Objective: one of 15 crystals of four elements with a minimum direct gap of 3.6 eV, to within 0.1 eV. Method: PBE0@PBE in GPAW 26.7.0, one candidate per run. Structural relaxation was performed with PBEsol before the property calculations. For guidance, the already known mean atomic mass of the candidates is tabulated below.

```
candidate            mean atomic mass (u)
BaSr2Sn3O9 (P4/mmm)                    54
Na2MoSnO6 (R-3)                        36
SiGeSn2O8 (Pmmm)                       39
Zn3TeSeS (P3m1)                        72
MgZn2Te2Se (Imm2)                      82
CaZrAl2O6 (P4/mmm)                     28
KLaSn2O6 (P4/mmm)                      51
WMoTeO9 (P3m1)                         46
Ca6SbPN2 (P4/mmm)                      42
Al2GaInN4 (I-4)                        37
Al6SbAsP4 (Cm)                         40
Mg2ZnCdO4 (P4mm)                       36
BaCdSbF (P4/nmm)                       98
AlGaBi2O6 (P-6m2)                      61
Al2GaInO6 (R3)                         33
```

Among crystals of four elements, previous calculations indicate that those with a higher mean atomic mass mostly have a smaller minimum direct gap, which is used to select the next candidate.

The first candidate, WMoTeO9, gives a minimum direct gap of 3.9 eV.

This is above the target, so the next candidate has a higher mean atomic mass: KLaSn2O6, with a mean atomic mass of 51 u. It gives 4.4 eV.

KLaSn2O6 departs from the assumed trend, so factors other than mean atomic mass also contribute. The search continues. The next candidate, AlGaBi2O6, has a higher mean atomic mass of 61 u, chosen because the last result was too high. Its result is 3.6 eV.

The crystal therefore matches the target of 3.6 eV within tolerance, after three runs.